### Finding a crystal with a chosen minimum direct gap among crystals of three elements

The question in this section is which of 13 crystals of three elements has a minimum direct gap of 2.881 eV, to within 0.200 eV. The minimum direct gap was calculated one candidate at a time with PBE+D3 in Quantum ESPRESSO 7.5. All structures had first been relaxed with PBE, and these relaxed structures were then used for the calculations.

For each candidate, the known mean atomic mass is shown in the table below.

```
candidate,mean atomic mass (u)
MgCdTe2 (P-4m2),97.98
Si5SnC6 (P3m1),27.60
Na2CO3 (C2/m),17.66
SiSn3O8 (P3m1),42.68
GaIn5P6 (P3m1),69.14
CsRbF2 (R-3m),64.09
Mg3ZnO4 (Cmmm),25.29
GeSnO4 (I-4),42.56
GaInN2 (P3m1),53.14
SiGeO4 (P2_1/c),27.45
RbBH4 (F-43m),16.72
Mg4SiGe (R-3m),32.99
Sn3CO8 (P3m1),41.34
```

The choice of candidates was guided by earlier results for crystals of three elements, in which a higher mean atomic mass is mostly accompanied by a smaller minimum direct gap.

The search started with Si5SnC6, giving a minimum direct gap of 2.391 eV. The value is below the target, so the next candidate has a lower mean atomic mass. This is Mg3ZnO4 (25.29 u), which gives 3.283 eV. Since the result is too high, I moved to SiGeO4, whose mean atomic mass is higher at 27.45 u, and this gives 2.704 eV. This lies close enough to the target of 2.881 eV, so the search ended with this crystal after three runs.